## Matching a chosen minimum direct gap within a set of crystals of four elements

This search goes through 13 crystals of four elements looking for a minimum direct gap of 2.385 eV within 0.100 eV. The minimum direct gap of each candidate comes from a separate PBE calculation in GPAW 26.7.0.

Here is the formation energy for each candidate, as found in earlier calculations.

```
candidate            formation energy (eV/atom)
Al4InAs2P3 (Cm)                         −0.5010
GeSn2Te2Se (P2_1/m)                     −0.2445
Zn2Cd3HgTe6 (P3m1)                      −0.3971
CsRbAu6S4 (Cm)                          −0.3348
TiCu2PbSe4 (I-4)                        −0.5056
Na2YAuBr6 (Fm-3m)                       −1.2825
AlGaCu2S4 (I-4)                         −0.7020
MgCdHg2S4 (Pmm2)                        −0.6118
KLaZr2O6 (Fm-3m)                        −3.1015
Sr2ZrHfO6 (C2/m)                        −3.3127
Zn8Te3Se2S3 (Pm)                        −0.6159
Mg2Zn2TeSe3 (P3m1)                      −0.8507
ScPb2SbO6 (Imm2)                        −1.8394
```

Previous results for crystals of four elements show minimum direct gap mostly decreasing as formation energy increases, so the candidates are chosen with that in mind.

For TiCu2PbSe4, the first candidate, we get 0.759 eV. Below target. Going to a lower formation energy, we calculate ScPb2SbO6 (−1.8394 eV/atom) and get 2.922 eV. From the last two results, a linear estimate gives a formation energy of about −1.5083 eV/atom. Na2YAuBr6, at −1.2825 eV/atom, is the closest remaining candidate, and the calculation gives 2.154 eV. This is where the search stops. Judging by the results and the guiding rule, a matching crystal would have a formation energy somewhere between −1.8394 eV/atom and −1.2825 eV/atom. Among the candidates not yet tried, none lies there. The closest result so far is 2.154 eV, for Na2YAuBr6.